Target: a volume per atom of 11.71 Å³ for Fe3CoNiPd (Cm), within 0.01 Å³. Setting: strain along [001] under uniaxial stress. Method: PBEsol in the unnamed plane-wave code. For this, the options are -1.2, 0, +1.2 and +2.4 %, with nothing outside that list.

Run one is at 0 % and comes out at 11.63 Å³.

So far the result is too low, and stretching a crystal usually gives it more volume. That points to +2.4 %, and the run there gives 11.71 Å³. That falls within tolerance, which finishes the search in two runs.